The aim here is to find the thickness of a film with (010) faces for which TaNbAsP (Imm2) has a mean nearest-neighbour distance of 2.4989 Å, to within 0.0002 Å. Calculations were carried out with VASP 6.6.1 at the PBEsol level. Runs are available at 5.1, 6.8, 8.5 and 10.2 Å and at no other settings.

A calculation at 6.8 Å gives a value of 2.4994 Å.

The value is too high. A further run at 5.1 Å was needed to determine the direction of the trend, and gives 2.4988 Å. With the target of 2.4989 Å now matched within the tolerance, the search ends after two runs.